The target is a film height of 2.678 Å (within 0.008 Å) for PtSe2 (single layer). Calculations with PBE in VASP 6.6.1 locate the required biaxial strain in its plane. Within this study, simulations are restricted to -2, -1, 0, +1 and +2 %.

We start at 0 % and obtain 2.617 Å. This is too low, and one run does not indicate the direction, so a second run at +2 % follows. It gives 2.535 Å.

The last step went the wrong way, so −1 %, on the other side, is next. It gives 2.659 Å. Still short of the target after a step in the right direction, the search continues at −2 %, yielding 2.701 Å. The search ends without a match. Results for −2 % and −1 %, which are adjacent settings, bracket the target of 2.678 Å, but both fall outside the tolerance. Of the two, −1 % comes closest at 2.659 Å. Linear interpolation places the target near −1.5 %.